## Finding the thickness of a film with (101) faces that gives MoGe2 (I4/mmm) a target mean nearest-neighbour distance

Which thickness of a film with (101) faces brings the mean nearest-neighbour distance of MoGe2 (I4/mmm) to 2.667 Å, within 0.001 Å? PBE calculations in Quantum ESPRESSO give the answer. We can run at 6.2, 9.3, 12.4 and 15.5 Å only.

The first run, at 9.3 Å, gives 2.654 Å.

The result is too low. To find the direction, a second run is made at 15.5 Å, which gives 2.667 Å.

The run at 15.5 Å gives 2.667 Å, which meets the target of 2.667 Å.